## The formation energy across crystals that contain hafnium: locating a target value

The target is a formation energy of -2.10 eV/atom ± 0.10 eV/atom. Among 12 crystals that contain hafnium, candidates are calculated one by one using PBEsol (GPAW).

The candidates and their known mean atomic mass:

| candidate | structure | mean atomic mass (u) |
|---|---|---|
| ScZrHf3AlN2 | P3m1 | 90.8 |
| HfTi2SiO8 | C2/m | 35.9 |
| HfTiSi4 | P2_1/m | 56.4 |
| HfV2N3 | I4/mmm | 53.7 |
| HfW3Si5 | Cm | 96.7 |
| CaHfAl2O6 | R32 | 36.9 |
| ZrHfCu | C2/m | 111.1 |
| HfGeSn2O8 | P2/m | 51.4 |
| HfTiN2 | P3m1 | 63.6 |
| Hf2TiNbC4 | C2/m | 68.2 |
| Hf4TiTa5Si6 | P3 | 114.7 |
| HfAuGe | I4/mmm | 149.4 |

Earlier results for crystals that contain hafnium show that a higher mean atomic mass mostly accompanies a higher formation energy. This trend guides the choice of candidates.

The first candidate, HfTiN2, gives a formation energy of -1.87 eV/atom. This is above the target, so the next candidate has a lower mean atomic mass: HfTiSi4, with a mean atomic mass of 56.4 u. It gives -0.64 eV/atom. For HfTiSi4, the deviation from the target increased against expectation. Mean atomic mass alone does not determine the outcome. Since the result is too high, the next candidate has a lower mean atomic mass. HfTi2SiO8, with 35.9 u, gives -3.04 eV/atom. Linear estimate: mean atomic mass of about 43.9 u. Among the remaining candidates, CaHfAl2O6 (36.9 u) is nearest and yields -3.11 eV/atom. CaHfAl2O6 departs from the assumed trend, so factors other than mean atomic mass also contribute. The search continues. Since the value is too low, the next choice is HfV2N3, with a higher mean atomic mass of 53.7 u. The calculation returns -1.33 eV/atom. The last two points, taken as linear, give a mean atomic mass of about 46.4 u for the target. The nearest remaining candidate, HfGeSn2O8 with 51.4 u, gives -2.17 eV/atom. This crystal meets the criterion. The search ends after six runs.